To find the share of P replaced by As at which Mg2PBr (P-6m2) attains a volume per atom of 25.7 Å³, within 0.1 Å³, we performed a series of PET-OMAD-S calculations with UPET. Since runs are possible only at 0, 33.3, 66.7 and 100 %, the answer is restricted to these values.

The first calculation, at 66.7 %, gives 25.2 Å³.

The value is below the target, but a single point cannot reveal which way to move, so a further calculation at 0 % was performed. It gives 24.2 Å³.

As the last step went in the wrong direction, we turned to the other side and calculated at 100 %, which gives 25.6 Å³.

The result is thus within the tolerance, and the search concluded after three runs in total.

The following table reports each of these runs in turn, following the order in which they were performed.

\begin{tabular}{lr}
\hline
share replaced (\%) & volume per atom (Å³) \\
\hline
66.7 & 25.2 \\
0 & 24.2 \\
100 & 25.6 \\
\hline
\end{tabular}